# Adjusting pressure to reach a target density for LaYGa2O6 (P4/mmm)

Search over pressure for LaYGa2O6 (P4/mmm): the density should come to 6.72 g/cm³ within 0.02 g/cm³. Calculations: PET-OMat-S, UPET 0.3.1. The available settings are 0, 3, 6 and 9 GPa, and no runs can be made at other values.

First run at 6 GPa: 6.82 g/cm³. The last result is too high, and pressure raises the density. The next run therefore uses 0 GPa and gives 6.60 g/cm³. From a linear estimate, the target lies at about 3.3 GPa. Running the nearest setting, 3 GPa: 6.71 g/cm³. That is near enough to 6.72 g/cm³, so the search ends after three runs.